Which of the 14 crystals of space group I-42m that contain tellurium has an elastic constant C44 of 7 GPa, give or take 1 GPa? I checked one candidate at a time with PET-OMAD-S calculations in UPET. From calculations done before, the volume per atom of each candidate is as follows:

| candidate | volume per atom (Å³) |
|---|---|
| Ga2HgTe4 | 30.9 |
| Cs2HgSnTe4 | 37.7 |
| In2HgTe4 | 34.1 |
| K2HgSnTe4 | 32.9 |
| NaMg2AlTe4 | 33.6 |
| CaCu2SiTe4 | 28.7 |
| Zn4TeSeS2 | 22.0 |
| Mg2AlAuTe4 | 31.3 |
| Rb2HgSnTe4 | 35.0 |
| Cu2HgGeTe4 | 28.2 |
| TiCu2HgTe4 | 28.3 |
| Cu2HgSiTe4 | 27.5 |
| Cu2HgPbTe4 | 30.4 |
| Mg2GaAgTe4 | 31.7 |

Earlier results for crystals of space group I-42m that contain tellurium show that those with a larger volume per atom mostly have a lower elastic constant C44, so I used that to guide the choice.

First up was Mg2GaAgTe4, with a result of 18 GPa. Since the result was too high, I moved to a crystal with a larger volume per atom, Rb2HgSnTe4 (35.0 Å³), and got 6 GPa. This one fits, and the search ended after two runs.